We next determine the biaxial strain in the (001) plane that gives Al3AsP2 (C222) a mean nearest-neighbour distance of 2.386 Å, within 0.001 Å, through a series of PBEsol calculations in VASP. Runs are available at 0, +0.8, +1.6 and +2.4 % and at no other settings.

At +0.8 %, the starting point, the result is 2.393 Å.

The value so far is too high. Since stretching a crystal usually moves its atoms apart, the next run moved to 0 %, which gave 2.387 Å.

This is close enough to 2.386 Å to satisfy the tolerance, and the search stops at this point.